We look for a density of 4.05 g/cm³, to within 0.08 g/cm³, among 11 crystals of space group Pmn2_1 that contain phosphorus, calculating the candidates one by one with GFN1-xTB in tblite. Each candidate comes with a known mean atomic mass, as listed below.

| candidate | mean atomic mass (u) |
|---|---|
| Al3Ga3As4P2 | 54.31 |
| Al2AsP | 39.96 |
| B2PN | 16.65 |
| GaInP2 | 61.62 |
| Ga2AsP | 61.34 |
| AlInP2 | 50.94 |
| GaAlP2 | 39.66 |
| Al3AsP2 | 36.30 |
| AlInAsP | 61.92 |
| In2AsP | 83.88 |
| In3AsP2 | 80.22 |

To choose the next candidate, we rely on a trend seen in earlier results for crystals of space group Pmn2_1 that contain phosphorus: a higher mean atomic mass mostly comes with a higher density.

For the first candidate, In2AsP, the calculation gives 5.11 g/cm³.

The result is above the target, so we pick a crystal with a lower mean atomic mass. Ga2AsP, at 61.34 u, gives 4.39 g/cm³.

The straight line through the last two results meets the target at a mean atomic mass of about 50.70 u, so AlInP2, with 50.94 u, comes next. It gives 3.57 g/cm³.

A linear estimate from the last two results places the target near a mean atomic mass of 57.03 u. The closest remaining candidate is Al3Ga3As4P2, at 54.31 u, which gives 4.03 g/cm³.

The value agrees with the target within the tolerance, and the search is complete after four runs.